This entry records the search for a crystal, among 12 crystals that contain indium, with a bulk modulus of 72 GPa, within 5 GPa. The bulk modulus is calculated with SevenNet-l3i5 in SevenNet, one candidate at a time. Previous calculations give the following values of the formation energy for the candidates.

| candidate | structure | formation energy (eV/atom) |
|---|---|---|
| Sc2InN3 | P-3m1 | -1.20 |
| Al3InAs3P | Amm2 | -0.45 |
| Al4InP5 | R3m | -0.54 |
| Sc3In5N8 | P-4 | -0.57 |
| InAgS2 | R-3m | -0.35 |
| GaInSe2 | P2/m | -0.41 |
| In6Sb3As2P | P31m | -0.16 |
| AlInSe3 | R32 | -0.59 |
| AlInO3 | R-3c | -2.19 |
| Zr10AlIn6Sn | P-31m | -0.35 |
| Al2In4As3N3 | P3m1 | -0.02 |
| AlInAs2 | P-4m2 | -0.36 |

The search is guided by earlier results for crystals that contain indium: in these, a higher formation energy is mostly accompanied by a lower bulk modulus.

1. For the first candidate, AlInAs2, the calculation yields 57 GPa.
2. This lies below the target. With its lower formation energy of -0.54 eV/atom, Al4InP5 is calculated next and gives 74 GPa.

With this result inside the tolerance, the crystal sought has been found after two runs.